# Matching a target density of states near the Fermi level within crystals that contain hydrogen

This search covered 14 crystals that contain hydrogen and sought a density of states near the Fermi level of 0.585 states/eV per atom, within 0.030 states/eV per atom. Each candidate was calculated individually with PBE using CP2K 2026.2. Earlier calculations had provided the volume per atom for every candidate, as summarised in the following table.

```
candidate         volume per atom (Å³)
MgNiH2 (P4/mmm)                   8.81
Ti4H5 (P-42m)                     9.06
CuBiH4 (Cmmm)                    11.68
InH2F (P4/mmm)                   15.83
CuAgH2O2 (P-4m2)                 10.50
CoH (rock salt)                   6.36
LuH2 (fluorite)                  10.50
TaMnH (Amm2)                     10.64
CdSiH3F3 (Pmmm)                  14.71
InCuH2O2 (P-4m2)                 11.44
TaVH (Cm)                        11.41
Ni2H (R-3m)                       7.94
V2H (C2/m)                        9.70
TlH2F (P4/mmm)                   17.27
```

The selection relied on a trend observed earlier for crystals that contain hydrogen: where the volume per atom was larger, the density of states near the Fermi level was mostly lower.

For TlH2F, calculated first, the density of states near the Fermi level came out as 0.098 states/eV per atom.

As the result was too low, InCuH2O2 followed, with a smaller volume per atom of 11.44 Å³. It gave 0.102 states/eV per atom.

To raise the result, we selected CoH, whose volume per atom of 6.36 Å³ was smaller, and obtained 0.600 states/eV per atom.

The search among crystals ended here, as this candidate matched the target within the tolerance.